### Search over biaxial strain in the (010) plane for a given minimum direct gap of TaNbO5 (Pmc2_1)

The question is which biaxial strain in the (010) plane brings the minimum direct gap of TaNbO5 (Pmc2_1) to 4.637 eV, with a tolerance of 0.008 eV. It is answered with HSE06@PBE calculations in GPAW. The calculations use geometries relaxed earlier with LDA. The available settings are limited to -1, 0, +1 and +2 %.

The initial run is at 0 %. It gives 4.659 eV.

Since the result is too high and the direction of change is unknown from one point, a run at +2 % is added. It yields 4.585 eV.

A linear estimate based on the last two runs gives roughly +0.6 %. The next run uses +1 %, nearest to that, and yields 4.619 eV.

The target of 4.637 eV lies between the results for the neighbouring settings 0 % and +1 %. Neither result is within the tolerance, so the search ends without a match. The closest is +1 % at 4.619 eV, and linear interpolation places the target near +0.6 %.